### Matching a wanted volume per atom in AlGa2InO6 (R3) by changing the strain along [1-100] under uniaxial stress

I search for the strain along [1-100] under uniaxial stress that gives AlGa2InO6 (R3) a volume per atom of 10.268 Å³, within 0.010 Å³. The runs use PBEsol in VASP 6.6.1. Keep in mind that the setup allows -3, -1.5, 0, +1.5 and +3 % and nothing else.

At 0 %, the first run comes out at 10.155 Å³.

So far the value comes out too low. I choose +1.5 % next because stretching a crystal usually gives it more volume, and it gives 10.211 Å³.

From the last two runs, a linear estimate gives about +3.0 %. The nearest available setting is +3 %, and there I get 10.269 Å³.

It falls within the tolerance, which ends the search after three runs.